**Search for a given maximum zone-centre phonon frequency without LO shift among crystals that contain indium**

The question addressed here is which of 10 crystals that contain indium has a maximum zone-centre phonon frequency without LO shift of 609 cm⁻¹, within 30 cm⁻¹. The maximum zone-centre phonon frequency without LO shift is calculated for one candidate at a time with PBEsol in the unnamed code.

The volumes per atom of the candidates are known from previous calculations and are given below.

| candidate | structure | volume per atom (Å³) |
|---|---|---|
| AlGaIn4P6 | Cm | 23.571 |
| Ti2InW | P4/mmm | 16.996 |
| Ca2In2O5 | I4/mmm | 14.818 |
| Al2InAsP2 | P3m1 | 22.818 |
| MnInAsSe | R3m | 26.336 |
| InBN2 | P-3m1 | 12.696 |
| InIrO4 | I4_1md | 11.670 |
| In2O3 | R3m | 13.418 |
| ScGa2InS6 | Imm2 | 21.091 |
| MgGaInTe4 | I-4 | 32.657 |

In crystals that contain indium, a larger volume per atom has usually been associated with a lower maximum zone-centre phonon frequency without LO shift. This observation, limited to crystals that contain indium, guides the order in which candidates are examined.

1. The first calculation concerns Al2InAsP2 and yields a maximum zone-centre phonon frequency without LO shift of 428 cm⁻¹.
2. The value lies below the target. The next candidate is therefore ScGa2InS6, with a smaller volume per atom of 21.091 Å³, and its calculation yields 427 cm⁻¹.
3. The result for ScGa2InS6 moved away from the target, contrary to the rule of thumb, which shows that the volume per atom does not determine the outcome alone. The search continues nonetheless. As the result is too low, Ti2InW is chosen next, its volume per atom of 16.996 Å³ being smaller. It produces 289 cm⁻¹.
4. Against the expectation from the rule of thumb, Ti2InW gives a value further from the target. The volume per atom is therefore not the sole factor, and the search proceeds. As the result is too low, InIrO4 is chosen next, its volume per atom of 11.670 Å³ being smaller. It produces 740 cm⁻¹.
5. The last two results, taken along a straight line, suggest a volume per atom near 13.217 Å³. Among those not yet calculated, In2O3 comes closest at 13.418 Å³. Its result is 593 cm⁻¹.

Accordingly, this is the crystal sought, and no further candidates need to be examined.